# Picking one of the crystals that contain lanthanum by its bulk modulus

Out of 11 crystals that contain lanthanum, I wanted one whose bulk modulus came to 76 GPa within 5 GPa. I ran PBEsol calculations in the unnamed code, one candidate after another. Earlier calculations had given the mean nearest-neighbour distance for every candidate, listed below.

| candidate | structure | mean nearest-neighbour distance (Å) |
|---|---|---|
| LaYSiGeO7 | P1 | 1.7958 |
| La2Al3In | Pmm2 | 2.8791 |
| LaYTa2O8 | C2 | 1.9735 |
| LaTaGe2O8 | I-4m2 | 1.8437 |
| LaAl2SbO6 | P4/mmm | 2.0229 |
| LaPbO | P4/nmm | 2.6449 |
| LaYGa2O6 | P4/mmm | 2.0629 |
| LaCrSbO | P4/nmm | 2.4922 |
| LaTeF | P6_3mc | 2.7214 |
| LaCu2 | P6/mmm | 2.6776 |
| LaMg2TaO6 | C2/m | 2.0071 |

For crystals that contain lanthanum, a larger mean nearest-neighbour distance had mostly gone with a lower bulk modulus in earlier results. I chose candidates with that in mind. My first pick was LaYSiGeO7, with a result of 117 GPa. That was too high, so I took a crystal with a larger mean nearest-neighbour distance next: LaYGa2O6, with a mean nearest-neighbour distance of 2.0629 Å. It gave 198 GPa. The step to LaYGa2O6 led away from the target, against expectation, so the mean nearest-neighbour distance did not tell the whole story. The search continued. Since the value was too high, I went for La2Al3In, with a larger mean nearest-neighbour distance of 2.8791 Å. It came out at 65 GPa. A straight line through the last two results put the target at a mean nearest-neighbour distance of about 2.8116 Å. Of the crystals left, LaTeF came nearest (2.7214 Å), and it gave 54 GPa. The step to LaTeF led away from the target, against expectation, so the mean nearest-neighbour distance did not tell the whole story. The search continued. Since the value was too low, I went for LaCrSbO, with a smaller mean nearest-neighbour distance of 2.4922 Å. It came out at 78 GPa. That matched the target of 76 GPa within the tolerance, which made this crystal the answer.